**NbP (I4_1md) and share of P replaced by As: a step-by-step search for a wanted lattice parameter c**

In this example we want to find the share of P replaced by As at which the lattice parameter c of NbP (I4_1md) comes to 11.3114 Å, within 0.0200 Å. We answer this with calculations using PBEsol in VASP 6.6.1. Only 0, 25, 50, 75 and 100 % are available as settings for the runs, and any answer must be chosen from among them.

To get started, we calculate at 100 % and obtain 11.5893 Å.

Since the first run sat at the edge of the available settings and its value was too high, all remaining candidates lie on one side. Of these, 75 % comes next, and it gives 11.5136 Å.

From a linear estimate based on the latest two runs, the target should be reached at about 8 %. We choose 0 % as the nearest setting and obtain 11.2789 Å.

With the target enclosed by the results at 0 % and 75 %, we calculate at 50 % in between and obtain 11.4326 Å.

The target now lies between the results at 0 % and 50 %, so the next run is at 25 %, which lies between them. It gives 11.3597 Å.

The target 11.3114 Å lies between the results for 0 % and 25 %, which are neighbouring settings, yet neither result falls within the tolerance. The closer of the two is 0 %, with 11.2789 Å. A straight line between the two results would reach the target at about 10 %.